For YN (rock salt), the strain along [110] under uniaxial stress is to be found at which the uniaxial stress comes to 5.1 GPa, with a tolerance of 0.5 GPa. The runs are done with PBEsol in VASP 6.6.1. The runs are restricted to -1.6, -0.8, +0.8 and +1.6 %.

The first run is made at +0.8 %, and 2.4 GPa is obtained.

It is known that more stretching needs more tensile stress. With the current value too low, the search was therefore moved to +1.6 %, which gave 4.8 GPa. With this, the target of 5.1 GPa is met within the tolerance, and the search is ended.